Pressure required for a target lattice parameter a in Ba (bcc)

To find at which pressure the lattice parameter a of Ba (bcc) comes to 4.6062 Å, within 0.0300 Å, we ran calculations with PBEsol in Quantum ESPRESSO 7.5. Only the settings 0, 1.5, 3, 4.5 and 6 GPa can be used for the calculations.

Starting at 0 GPa, the calculation gives 4.8783 Å. The value so far is too high. Since pressure usually shortens the lattice parameters, the next run moves to 1.5 GPa, which gives 4.6735 Å. The last step went the right way but not far enough, so the next run is at 3 GPa, further on. It gives 4.5135 Å. Between 1.5 GPa and 3 GPa, two adjacent settings, the result passes through 4.6062 Å, yet neither setting lands within the tolerance. The closest result is 4.6735 Å, from 1.5 GPa. A linear estimate places 4.6062 Å at roughly 2.1 GPa.